Calculations with r2SCAN+D3(BJ)-ATM in the unnamed plane-wave code are used to find the pressure at which the density of BaNaTiBiO6 (F-43m) comes to 6.59 g/cm³, to within 0.02 g/cm³. Calculations are available only at 0, 3, 6 and 12 GPa.

At 0 GPa, the starting point, the calculation gives 6.47 g/cm³. The value obtained so far is too low. Since pressure raises the density, the next setting is 3 GPa, which gives 6.59 g/cm³. This is within the tolerance of the target, and the search ends here.